### Solution sheet: strain along [11-20] under uniaxial stress and the volume per atom of Ge2Sb2Te5 (P-3m1)

We look for the strain along [11-20] under uniaxial stress that brings the volume per atom of Ge2Sb2Te5 (P-3m1) to 30.003 Å³. A deviation of 0.007 Å³ is allowed. The method is rev-vdW-DF2, in VASP. Runs are possible only at -1.5, -1, -0.5 and 0 %.

The calculation at 0 % comes first. It gives 30.178 Å³.

At this point the value is too high. The next setting follows from a known fact: stretching a crystal usually gives it more volume. So we take -0.5 %. This gives 30.125 Å³.

A straight line through the last two runs reaches the target at about -1.65 %. The nearest available setting is -1.5 %. It gives 30.003 Å³.

The value lies within the tolerance, so we stop.